## Fermi velocity across crystals of space group Immm: searching for a target value

The question is which of 10 crystals of space group Immm has a Fermi velocity of 8.237 ×10⁵ m/s, within 0.100 ×10⁵ m/s. The Fermi velocity is calculated with HSE06 in the unnamed code, one candidate at a time.

The mean nearest-neighbour distance of every candidate is available from previous calculations, listed below.

\begin{tabular}{lr}
\hline
candidate & mean nearest-neighbour distance (Å) \\
\hline
VPt2 & 2.6828 \\
TiMo3 & 2.6829 \\
NbCu2 & 2.6165 \\
TaCu2 & 2.6007 \\
VMo3 & 2.6747 \\
NbMo3 & 2.7254 \\
Au2Pt & 2.8488 \\
WMo3 & 2.7188 \\
PtRh2 & 2.6877 \\
PtRu2 & 2.6145 \\
\hline
\end{tabular}

What helps in picking candidates is that, for crystals of space group Immm, earlier results mostly pair a larger mean nearest-neighbour distance with a higher Fermi velocity. First up is TaCu2, with a Fermi velocity of 6.261 ×10⁵ m/s. To bring the value up, the next candidate needs a larger mean nearest-neighbour distance. That is VPt2, with 2.6828 Å, which gives 6.576 ×10⁵ m/s. Too low. A larger mean nearest-neighbour distance should help, so NbMo3 is next, with a mean nearest-neighbour distance of 2.7254 Å, and it gives 8.727 ×10⁵ m/s. Drawing a straight line through the last two points, the target sits near a mean nearest-neighbour distance of 2.7157 Å. The closest remaining crystal is WMo3, at 2.7188 Å, which gives 8.248 ×10⁵ m/s. So this crystal is the one, found after four runs.